For RuO4 (C2/c), we look for the pressure that gives a minimum direct gap of 2.24 eV within 0.01 eV. The minimum direct gap is calculated with LDA, using GPAW 26.7.0. All structures had first been relaxed with r2SCAN+D3(BJ). The properties were then calculated with another method. For this question, the set of allowed settings is fixed: 0, 2, 4 and 6 GPa.

We start at 0 GPa. The result is 2.40 eV. The result of the first run, made at the edge of the range of settings, was above the target. This leaves settings on one side only. Of these, 2 GPa is run next, with the result 2.31 eV.

A straight line through the last two runs reaches the target at about 3.6 GPa. The nearest available setting is 4 GPa, and it gives 2.24 eV. This lies within the tolerance around the target, and the search is complete after three runs.